**GeS (Pnma): setting the minimum direct gap by number of layers**

We want to know at what number of layers the minimum direct gap of GeS (Pnma) comes to 1.270 eV, give or take 0.006 eV. To find out, we run LDA in VASP 6.6.1. We did not relax the structures with the same method. They had already been relaxed with rev-vdW-DF2. Runs can only be done at the following settings: 1, 2, 3 and 4 layers.

We start at 1 layer and get 1.683 eV.

The first run used the setting at one end of the range, and its result was already too high. That leaves only the settings on one side, so the next run uses 2 layers, which gives 1.376 eV.

Since the last step went the right way without reaching the target, we try 3 layers, further on, which gives 1.268 eV.

This is within the tolerance of the target, so the search stops here.